Selecting one of the crystals of space group F-43m by its formation energy

Which of 13 crystals of space group F-43m has a formation energy of -0.96 eV/atom, within 0.10 eV/atom? The formation energy is calculated for one candidate at a time, with PBEsol in Quantum ESPRESSO 7.5. The mean atomic mass is already available for each candidate. It is shown in the table.

| candidate | mean atomic mass (u) |
|---|---|
| BaZrNbPbO6 | 62.5 |
| InNi2Au | 107.3 |
| Ti4MnFeO8 | 30.7 |
| Ag8SO3 | 78.6 |
| V4GaS8 | 40.8 |
| CsKSiF6 | 34.9 |
| ZnFe5O8 | 33.8 |
| TiNbCo4 | 62.8 |
| Be4GaRe | 48.7 |
| TaAlCuAg | 94.8 |
| LiBeCuIr | 67.9 |
| Li2CdPb | 83.4 |
| Cu2AgSn | 88.4 |

Earlier results for crystals of space group F-43m show that those with a higher mean atomic mass mostly have a higher formation energy. This trend guided the choice of candidates.

The first candidate is InNi2Au. Its formation energy is 0.01 eV/atom. The value is too high. The search moves to a lower mean atomic mass. Li2CdPb, with 83.4 u, gives -0.27 eV/atom. The result is above the target. So the next candidate has a lower mean atomic mass: LiBeCuIr, at 67.9 u. It gives -0.18 eV/atom. For LiBeCuIr, the value went the wrong way. So the mean atomic mass alone does not decide the result. The search goes on. Because the value is above the target, we look for a lower mean atomic mass and take Be4GaRe (48.7 u). Its result is -0.05 eV/atom. The value for Be4GaRe moved away from the target, against expectation. The mean atomic mass is therefore not the whole story. The search goes on. To bring the value down, we go to a crystal with a lower mean atomic mass: Ti4MnFeO8, at 30.7 u. This gives -2.49 eV/atom. By a linear estimate, the target lies at a mean atomic mass of about 42.0 u. The nearest candidate left is V4GaS8 (40.8 u). It gives -1.02 eV/atom. This crystal is the one sought. The search needed six runs in total.